## Matching a wanted Debye temperature within a set of elemental crystals

We want to find, among 16 elemental crystals, a crystal whose Debye temperature is 201.6 K, allowing 20.0 K. The Debye temperature is calculated for one candidate after another with PBEsol in the unnamed code.

From earlier calculations we already know the mean nearest-neighbour distance of every candidate. They are collected here.

```
candidate      mean nearest-neighbour distance (Å)
Sc (hcp)                                    3.1680
Si (I4_1/amd)                               2.4877
Sb (bcc)                                    3.2289
La (P6_3/mmc)                               3.6163
Sc (fcc)                                    3.2189
Li (hcp)                                    3.0541
Fe (bcc)                                    2.4145
Cr (bcc)                                    2.4371
Ge (R-3)                                    2.4808
Pd (fcc)                                    2.7396
Sc (P6/mmm)                                 3.0063
Mg (hcp)                                    3.1465
Si (Cmcm)                                   2.3391
Hf (fcc)                                    3.1255
Au (fcc)                                    2.8862
In (hcp)                                    3.3076
```

In earlier results for elemental crystals, the mean nearest-neighbour distance and the Debye temperature mostly move in opposite directions: a larger mean nearest-neighbour distance tends to come with a lower Debye temperature. This informs which candidate we take. For Li, the first candidate, the Debye temperature is 388.0 K. Since the value is too high, we pick a candidate with a larger mean nearest-neighbour distance. That is La, at 3.6163 Å, which yields 171.6 K. The result falls short of the target. Next comes In, with a smaller mean nearest-neighbour distance of 3.3076 Å, and it gives 75.1 K. With In, the value went the wrong way despite the rule of thumb. Evidently the mean nearest-neighbour distance is not the only factor, and the search goes on. Since the value is too low, we pick a candidate with a smaller mean nearest-neighbour distance. That is Hf, at 3.1255 Å, which yields 223.8 K. The straight line through the two most recent results meets the target at a mean nearest-neighbour distance near 3.1527 Å. So Mg is next, at 3.1465 Å, and it gives 392.6 K. The result for Mg moved away from the target, against the rule of thumb, so the mean nearest-neighbour distance is not all that counts. We continue with the search. We are above the target, so we move to a larger mean nearest-neighbour distance and take Sb (3.2289 Å). The result is 209.5 K. This is the crystal we were looking for, and the search ends here.